**Finding the biaxial strain in the (001) plane at which Li2Se (antifluorite) reaches a target band gap**

To locate the biaxial strain in the (001) plane at which Li2Se (antifluorite) attains a band gap of 5.188 eV within 0.004 eV, we performed GLLB-SC calculations in GPAW at several settings. The structures used here were not relaxed in the present calculations but had previously been relaxed with PBEsol. Runs are available at 0, +0.5, +1 and +1.5 % and at no other setting.

The first run, at 0 %, gives 5.246 eV. The extreme setting used in the first run produced a value that was too high, which leaves only one side of the range open. The run with +1 % follows and gives 5.187 eV. The target of 5.188 eV is thus met within the tolerance, which concludes the search.